The strain along [001] under uniaxial stress at which the volume per atom of CaF2 (fluorite) reaches 13.90 Å³ within 0.01 Å³ is sought. It is determined by PBE calculations with VASP 6.6.1. Results can be obtained at -1, -0.5, 0, +0.5 and +1 % and at no intermediate or additional settings.

The calculation at 0 % yields 13.98 Å³. It is known that stretching a crystal usually gives it more volume. With the current value too high, -0.5 % was therefore chosen next, and 13.94 Å³ was obtained.

A linear estimate from the last two runs puts the target near -1.00 %. At -1 %, the closest setting available, 13.90 Å³ is obtained. This result lies within the tolerance of the target value, so no further runs were made.

The runs are summarised in the following table, in order of execution.

```
strain (%)	volume per atom (Å³)
0	13.98
-0.5	13.94
-1	13.90
```